**Which strain along [11-20] under uniaxial stress gives ZnSe (P6_3mc) the wanted minimum direct gap**

This search looks for the strain along [11-20] under uniaxial stress that gives ZnSe (P6_3mc) a minimum direct gap of 2.430 eV, within 0.005 eV. Each run is a calculation with HSE06 in the unnamed code. The atomic positions and cells come from an earlier relaxation with PBEsol. Runs were possible at a fixed set of values, namely -2.4, -1.6, -0.8 and 0 %.

The first run, at 0 %, gives 2.520 eV. The first result, from an end of the range, was too high. All remaining settings lie on one side of it. The next choice is -0.8 %. That run returns 2.494 eV. The last two runs define a straight line. It hits the target at roughly -2.77 %. At -2.4 %, the nearest setting, the value is 2.429 eV. This result is close enough to the target of 2.430 eV. The search is over after three runs.

All of the calculations described so far appear below. They are listed in the order they were run.

| strain (%) | minimum direct gap (eV) |
|---|---|
| 0 | 2.520 |
| -0.8 | 2.494 |
| -2.4 | 2.429 |